The question is which of 12 crystals of space group Cmm2 has a minimum direct gap of 1.89 eV. A tolerance of 0.06 eV is allowed. Each candidate is calculated one at a time with LDA in VASP.

The mean atomic mass is known for all candidates. The table gives it.

| candidate | mean atomic mass (u) |
|---|---|
| HfGeSn2O8 | 51 |
| ZnIn2Se2S2 | 74 |
| ZnGa2Se2S2 | 61 |
| Hf2TaIrO8 | 72 |
| Hf2NbIrO8 | 64 |
| SiGeSn2O8 | 39 |
| ZnCd3Te2Se2 | 102 |
| ZnAl2Se2S2 | 49 |
| Sc2ZnSe2S2 | 54 |
| Y3In5N8 | 60 |
| Y3Al5N8 | 32 |
| LuHf2NbO8 | 63 |

Among crystals of space group Cmm2, a higher mean atomic mass mostly goes with a smaller minimum direct gap. Earlier results show this. We use it to pick the next candidate. The search begins with ZnGa2Se2S2. It gives 1.34 eV. The value falls short of the target. We pick a lower mean atomic mass. ZnAl2Se2S2 has 49 u and yields 2.16 eV. The linear estimate from the last two results is a mean atomic mass of about 53 u. The closest remaining candidate is Sc2ZnSe2S2, with 54 u. Its result is 1.90 eV. This matches the target of 1.89 eV. The crystal sought is found after three runs.